Using PET-OMAD-S in UPET 0.3.1, the elastic constant C11 is calculated for one candidate after another, in order to find which of 8 crystals that contain tantalum reaches 378 GPa within 9 GPa.

The table below lists the formation energy of each candidate, as obtained in earlier calculations.

```
candidate  structure  formation energy (eV/atom)
TaNbSi2         R-3m                     −0.2056
TaSiGeC          R3m                      0.2938
TaWMoP3         P3m1                     −0.7504
TiTa2Al       P4/mmm                     −0.0548
Hf2TaC2N        P3m1                     −1.2050
Ta2CdMo      Heusler                      0.2678
Ta2SiC        P4/mmm                      0.0320
TaPd2         I4/mmm                     −0.4764
```

The choice is guided by earlier results for crystals that contain tantalum: where the formation energy is higher, the elastic constant C11 mostly takes a smaller value. The first crystal calculated is TaSiGeC, with a result of 163 GPa. To raise the result, the search moves to a lower formation energy: TaWMoP3, with −0.7504 eV/atom, gives 297 GPa. The result lies below the target. The next choice is therefore Hf2TaC2N, whose formation energy of −1.2050 eV/atom is lower. Its result is 474 GPa. The search therefore ends without a match. On the evidence of the results so far and the rule that guided the search, the wanted crystal should have a formation energy between −1.2050 eV/atom and −0.7504 eV/atom, yet none of the untried candidates falls within that interval. The closest value obtained was that of TaWMoP3, at 297 GPa.